Finding the biaxial strain in the (010) plane at which Zr2Br5Cl3 (P1) has the wanted band gap

For Zr2Br5Cl3 (P1), the task is to tune the biaxial strain in the (010) plane until the band gap is 2.776 eV, within 0.007 eV. Each setting is calculated with PBE+D3(BJ) in VASP. We can run the calculation at -2.4, -1.2, 0, +1.2 and +2.4 %, but not at settings between these values.

Our first calculation was done at +2.4 %. It gives 2.815 eV. The first run already used the setting at the end of the range, and its value came out too high. Only settings on one side remain, so the next run used +1.2 %, which gave 2.814 eV.

We are closer but not there yet, so we continued in the same direction to 0 %. It gives 2.796 eV. From a linear estimate through the last two points, the target lies near -1.3 %. We ran the closest available setting, -1.2 %, and obtained 2.762 eV. The target of 2.776 eV lies between the results for -1.2 % and 0 %, which are neighbouring settings, but neither result falls within the tolerance. The closest is -1.2 %, at 2.762 eV. A straight line between the two results reaches the target at about -0.7 %.